## A search among crystals that contain gallium for a target minimum direct gap

Among 12 crystals that contain gallium, one with a minimum direct gap of 0.9 eV within 0.1 eV is sought. Candidates are calculated one after the other with LDA using CP2K.

Earlier calculations provide the formation energy for every candidate. These values are collected below.

| candidate | formation energy (eV/atom) |
|---|---|
| Ga6AsP5 (C222) | −0.408 |
| Al2GaInSb4 (Cm) | −0.155 |
| GaInSe2 (P-3m1) | −0.504 |
| AlGaInN3 (P3m1) | −0.832 |
| Ga2InBiO6 (P-3m1) | −1.759 |
| Al2GaB2As5 (Imm2) | −0.110 |
| GaInS2 (R3m) | −0.672 |
| Ga4TeSe2S (R3m) | −0.519 |
| AlGa5P6 (Pm) | −0.462 |
| AlGa2InS6 (Cm) | −0.868 |
| AlGa5N6 (P3m1) | −0.966 |
| Zn2Al3GaO8 (Cm) | −2.559 |

For crystals that contain gallium, previous results suggest that the formation energy and the minimum direct gap tend to move in opposite directions: those with a higher formation energy mostly have a smaller minimum direct gap. This serves as a guide in the present search. The first candidate is Al2GaInSb4, with a minimum direct gap of 0.5 eV. This value is too low, so a crystal with a lower formation energy is considered next: Ga4TeSe2S, whose formation energy is −0.519 eV/atom. It gives 0.6 eV. Linear estimation from the two latest results indicates a formation energy of about −1.611 eV/atom. Of those remaining, Ga2InBiO6 (−1.759 eV/atom) is the nearest, and it gives 1.7 eV. A straight line through the last two results places the target at a formation energy of about −0.857 eV/atom. Of the remaining candidates, AlGa2InS6 comes nearest, with −0.868 eV/atom, and it gives 1.5 eV. The result is above the target, which points to a crystal with a higher formation energy. For GaInS2, with a formation energy of −0.672 eV/atom, the value obtained is 0.8 eV. This crystal is therefore the one that was sought, and the search ends after five runs.